## Searching crystals that contain molybdenum for a target shear modulus

The question is which of 9 crystals that contain molybdenum comes within 2.00 GPa of a shear modulus of 62.93 GPa. Calculations with SevenNet-l3i5 in SevenNet 0.13.0 check one candidate at a time. The table lists the volume per atom of every candidate, taken from earlier calculations.

| candidate | structure | volume per atom (Å³) |
|---|---|---|
| Ti3Co8Mo | R3m | 12.214 |
| MnCoMo2Ge2 | P3m1 | 13.773 |
| TaMoSiC | R3m | 13.508 |
| TiTaMoSi6 | P2 | 14.139 |
| Ta2MoCN2 | Amm2 | 11.499 |
| HfRu2MoO8 | P2/m | 11.676 |
| NbMo3 | Fm-3m | 16.514 |
| AlMo3 | Immm | 15.611 |
| Cr2MoN3 | P-62c | 8.881 |

Earlier results for crystals that contain molybdenum show a trend: as the volume per atom grows, the shear modulus mostly falls. This trend steers the choice of the next candidate.

1. For Ti3Co8Mo, the first candidate, the calculation gives 78.20 GPa.
2. The result exceeds the target. We move to a larger volume per atom and pick TaMoSiC (13.508 Å³), which gives 68.00 GPa.
3. A straight line through the last two results puts the target at a volume per atom of about 14.151 Å³. Of the remaining candidates, TiTaMoSi6 comes closest (14.139 Å³) and gives 64.18 GPa.

This crystal is the one the search looks for, and the search ends after three runs.